Calculations with SIESTA 5.4.2 at the PBE level are used to find the pressure at which Co3IrSi3Ge (R3) has a volume per atom of 12.06 Å³ ± 0.02 Å³. No runs are provided outside the set 0, 2.5, 5 and 7.5 GPa.

A first calculation at 5 GPa gives 11.77 Å³. The current value is too low. Since pressure lowers the volume per atom, the next setting is 0 GPa, which gives 12.05 Å³. This value meets the target within the tolerance, and the search is finished after two runs.